The task is to find, among 10 single layers, a crystal with an ionisation energy of 6.156 eV, give or take 0.100 eV. We compute the candidates one by one with TPSS in VASP. Before the calculations, the structures were relaxed with PBE.

We already have the band gap of every candidate from earlier calculations. The table shows them.

| candidate | band gap (eV) |
|---|---|
| GeO | 3.17 |
| CaMgCl4 | 5.80 |
| GaSe | 1.97 |
| MgCdCl4 | 4.45 |
| HfSe2 | 0.69 |
| Ga2SeS | 2.17 |
| Hf2SeS3 | 1.00 |
| HfS2 | 1.37 |
| HfSeS | 0.74 |
| InSbTe2Se | 0.18 |

We use a trend from earlier results for single layers: where the band gap is larger, the ionisation energy is mostly higher.

First candidate: HfS2, with 6.489 eV. Too high. Next is HfSeS, whose band gap is smaller, at 0.74 eV. The result is 5.893 eV. Fitting a straight line to the last two results points to about 1.02 eV in band gap. Among those left, Hf2SeS3 is nearest with 1.00 eV. Its result is 6.128 eV. That matches 6.156 eV. The search ends after three runs.